At what strain along the line at right angles to a shortest lattice vector under uniaxial stress does the band gap of InSe (single layer) come to 1.460 eV, within 0.010 eV? This is settled by calculations with SIESTA 5.4.2 using PBEsol. The geometries entering these calculations stem from an earlier relaxation with PBE. Because runs can be performed only at -1.2, 0, +1.2 and +2.4 %, the discussion that follows is confined to these settings.

The first run, at +1.2 %, gives 1.375 eV.

The first value undershoots, and to learn which way to proceed a run at 0 % is added, which gives 1.461 eV.

The result is therefore close enough to the target, and the search concluded after two runs.